# Screening of crystals of space group Imma for a target formation energy

Among 11 crystals of space group Imma, a crystal with a formation energy of -1.92 eV/atom (tolerance 0.06 eV/atom) was sought. Each candidate was calculated in turn with r2SCAN in VASP.

Values of mean nearest-neighbour distance for all candidates, taken from previous calculations, were as follows.

```
candidate  mean nearest-neighbour distance (Å)
TiSnSe4                                 2.6061
HfSnSe4                                 2.6870
BaPbO3                                  2.2782
SrPdPt                                  2.9222
Ca3SiO                                  2.5088
PdPt                                    2.7715
TiRu                                    2.6067
ZrSnSe4                                 2.6989
SrRuO3                                  2.0884
Li2BrCl                                 2.6159
ZrSnS4                                  2.5630
```

The choice was guided by earlier results for crystals of space group Imma, among which a larger mean nearest-neighbour distance mostly went with a higher formation energy.

The initial candidate, HfSnSe4, yielded a formation energy of -0.94 eV/atom. Too high. The next candidate, BaPbO3, had a smaller mean nearest-neighbour distance (2.2782 Å) and gave -1.96 eV/atom. This crystal satisfied the criterion, and the search was closed.